## On the choice of strain along [001] under uniaxial stress for a specified Fermi velocity in TaAl3 (I4/mmm)

We determine the strain along [001] under uniaxial stress for which the Fermi velocity of TaAl3 (I4/mmm) comes to 3.40 ×10⁵ m/s, within 0.01 ×10⁵ m/s, by a sequence of calculations with LDA in FLEUR. Before these calculations, the structures were relaxed with PBE. At settings other than -2, -1, 0, +1 and +2 %, no runs could be done.

A first run is made at +1 %. It gives 3.47 ×10⁵ m/s. The value lies above the target. To establish the direction of change, a further run is made at −1 %, which yields 3.40 ×10⁵ m/s. The result therefore agrees with the target of 3.40 ×10⁵ m/s within the tolerance, and no further run is needed.